Finding the biaxial strain in its plane that gives WS2 (single layer) a chosen band gap

For WS2 (single layer) I look for the biaxial strain in its plane at which the band gap comes to 1.79 eV, within 0.02 eV, using PBEsol calculations in ABINIT. For this question I work with the settings 0, +0.5, +1 and +2 % only, because those are the ones at which a run can be done.

To start, I take 0 % and get 1.93 eV. My first run used a setting at one end of the range, and the value came out too high. That leaves settings on one side only, so I try +1 % next, which gives 1.79 eV. The result lies within the tolerance of the target, so I am done after two runs.